At which share of Se replaced by Te does the mean nearest-neighbour distance of In4Se3S (single layer) reach 2.756 Å, within 0.006 Å? Calculations with MACE-MPA-0 in MACE 0.3.16 answer this. Calculations are available only at the following settings: 0, 33.3, 66.7 and 100 %.

A first run at 66.7 % yields 2.692 Å.

This is too low, and a single run does not show which way to go. So a second run is made at 0 %. It gives 2.638 Å.

This takes us further from the target. A run on the other side, at 100 %, gives 2.756 Å.

This lies close enough to the target, and we stop here.